**A target longitudinal speed of sound among crystals that contain tantalum**

The search covers 12 crystals that contain tantalum and seeks a longitudinal speed of sound of 4.615 km/s, within 0.070 km/s. Each step is one SevenNet-0 calculation in SevenNet.

Each candidate's mean atomic mass, known in advance, is given below.

| candidate | structure | mean atomic mass (u) |
|---|---|---|
| HfTa2Nb2C5 | R3m | 78.6 |
| NaTa2Ag3Sb2O12 | R3 | 57.2 |
| TaVIr2O8 | Cmm2 | 62.0 |
| Mg2TaN3 | C2/m | 45.3 |
| Na4Ta3SbO12 | P-1 | 47.4 |
| TaSi2C3 | P3m1 | 45.5 |
| TaAlRu2 | P4/mmm | 102.5 |
| LiTaNbAgO6 | R3 | 48.5 |
| TaNb2Al7Cu2 | Cm | 56.9 |
| TiTa7 | P2/m | 164.3 |
| BaSrTa2O6 | Fm-3m | 68.3 |
| TaMo | CsCl type | 138.4 |

For crystals that contain tantalum, a higher mean atomic mass has mostly gone with a lower longitudinal speed of sound in earlier results, and the choice follows this. Na4Ta3SbO12 is calculated first and gives 6.033 km/s. Too high, so next a crystal with a higher mean atomic mass: TaAlRu2, at 102.5 u. It gives 5.310 km/s. The last two results give a linear estimate of about 155.5 u for the mean atomic mass. Among the rest, TiTa7 (164.3 u) is nearest. It gives 3.603 km/s. Linear estimate from the last two results: mean atomic mass about 127.7 u. The nearest remaining candidate, TaMo at 138.4 u, gives 4.636 km/s. This is the crystal sought, and the search stops here after four runs.